Among 9 crystals of space group P6_222, one is sought whose band gap equals 6.4 eV to within 0.2 eV. Candidates are calculated one by one with r2SCAN+D3(BJ) in the unnamed code.

Values of the mean nearest-neighbour distance from earlier calculations are given below for all candidates.

```
candidate  mean nearest-neighbour distance (Å)
MoSi2                                    2.543
ZnS                                      2.361
VSi2                                     2.459
CO2                                      1.383
ZnSe                                     2.479
GeO2                                     1.726
TiO2                                     1.806
SiO2                                     1.606
SnO2                                     1.923
```

Previous results for crystals of space group P6_222 relate the two properties. Those with a larger mean nearest-neighbour distance mostly have a smaller band gap, and this directs the choice.

The first candidate is CO2. Its band gap comes out as 7.1 eV.

Since the value is too high, the search moves to a larger mean nearest-neighbour distance. SiO2, with 1.606 Å, gives 6.3 eV.

The result matches the target of 6.4 eV within the tolerance. This crystal is the one looked for.